# Adjusting the biaxial strain in the (010) plane to set the mean nearest-neighbour distance of Zn4S3O (Cm)

To determine at which biaxial strain in the (010) plane the mean nearest-neighbour distance of Zn4S3O (Cm) comes to 2.155 Å (within 0.002 Å), we performed a series of PBE+D3(BJ) calculations with VASP. Runs can be carried out only at -2.4, -1.2, 0, +1.2 and +2.4 %, with no intermediate settings.

A first calculation at -2.4 % gives a value of 2.150 Å.

So far the value is too low. It is known that stretching a crystal usually moves its atoms apart, and the search therefore continues with -1.2 %, for which we obtain 2.156 Å. With this result inside the tolerance, the search stops, having taken two runs in total.